Our aim is a crystal with a shear modulus of 21 GPa, within 5 GPa, among 13 crystals of space group Pmmm that contain niobium. We calculate candidates one after the other with PET-OMAD-S in UPET. Earlier calculations provide the mean nearest-neighbour distance of each candidate, listed below.

| candidate | mean nearest-neighbour distance (Å) |
|---|---|
| Hf2NbWGe8 | 2.745 |
| Ta2NbWGe8 | 2.725 |
| ZrNbSi2 | 2.655 |
| ZrNb7N8 | 2.182 |
| YNbB4 | 2.032 |
| Ti2NbVPdSi3 | 2.594 |
| Ti3NbGe4 | 2.600 |
| Ti2NbAl12Mo | 2.679 |
| TaNbW2 | 2.777 |
| HfNb7N8 | 2.177 |
| Ti3NbSi2Ge2 | 2.598 |
| TiTaNb2 | 2.813 |
| TiNb7N8 | 2.164 |

The choice follows a trend from earlier results for crystals of space group Pmmm that contain niobium: where the mean nearest-neighbour distance is larger, the shear modulus is mostly lower.

1. The search begins with TiNb7N8. Its shear modulus is 148 GPa.
2. The last value lies above the target, so the next candidate needs a larger mean nearest-neighbour distance. We choose TaNbW2 (2.777 Å), which gives 66 GPa.
3. We are above the target and move to a larger mean nearest-neighbour distance: TiTaNb2, at 2.813 Å, yields 20 GPa.

This crystal meets the criterion, and the search closes.